## Finding the pressure that gives Ti (hcp) a target volume per atom

Question: at which pressure does the volume per atom of Ti (hcp) reach 16.40 Å³, within 0.04 Å³? Calculations with PBEsol in the unnamed code answer it. Settings are limited to 0, 1.5, 3 and 4.5 GPa.

A first run at 1.5 GPa yields 16.52 Å³. The current result is too high. This points to 3 GPa, because pressure lowers the volume per atom, and the run at 3 GPa gives 16.32 Å³. The search ends without a match. Of 1.5 GPa and 3 GPa, whose results enclose the target 16.40 Å³, 3 GPa is closer with 16.32 Å³, but still outside tolerance. A linear estimate places the target at about 2.4 GPa.